## Bulk modulus of crystals that contain germanium and selection of a candidate

The aim is to identify which of 10 crystals that contain germanium has a bulk modulus of 55.3 GPa, within 7.0 GPa. The bulk modulus is calculated for one candidate at a time with PBEsol in the unnamed plane-wave code. For each candidate, the volume per atom has been obtained in earlier calculations. These values are listed here.

| candidate | structure | volume per atom (Å³) |
|---|---|---|
| HfTiGe2O8 | I-4 | 9.8 |
| LuCdGe | P6_3mc | 20.4 |
| Ge5SnN8 | I-4 | 11.9 |
| Cd2SiGeAs3P | P1 | 23.6 |
| Si3GeSnC3 | R3m | 13.8 |
| Fe2CoGe | F-43m | 11.2 |
| InNi4Ge3 | Im-3m | 13.2 |
| GeSn2TeSe3 | Cm | 26.2 |
| Ba6SiGeO2 | P4/mmm | 29.7 |
| MgGeBi2 | I-42d | 34.0 |

The choice of candidates is guided by earlier results for crystals that contain germanium, in which a larger volume per atom mostly goes with a lower bulk modulus.

The search begins with Ba6SiGeO2, giving 43.0 GPa. To bring the value up, the next pick had a smaller volume per atom. It was GeSn2TeSe3, whose volume per atom was 26.2 Å³, and the result was 46.6 GPa. A straight line through the last two results put the target at a volume per atom of about 17.7 Å³. Of the remaining candidates, LuCdGe came nearest (20.4 Å³) and gave 77.0 GPa. Joining the last two results by a straight line, the target corresponds to a volume per atom of approximately 24.5 Å³. The calculation for Cd2SiGeAs3P, the nearest remaining candidate at 23.6 Å³, gave 66.9 GPa. The search was ended without a match. On the basis of the results so far and the rule that guided the search, the wanted crystal is expected to have a volume per atom between 23.6 Å³ and 26.2 Å³, but none of the untried candidates falls in that range. The closest result was obtained for GeSn2TeSe3, at 46.6 GPa.